The task is to determine the share of Ti replaced by Hf that brings the volume per atom of Ti3Nb2C2N3 (Imm2) to 10.9 Å³ ± 0.1 Å³, by calculations with PBEsol in VASP 6.6.1. No setting other than 0, 33.3, 66.7 and 100 % is available for a run.

At 33.3 %, the starting point, the result is 10.5 Å³. A second point is needed, as the first is too low and says nothing about the trend. At 66.7 % the value is 10.9 Å³. With the target at 10.9 Å³, the result falls within the tolerance. The search therefore stops.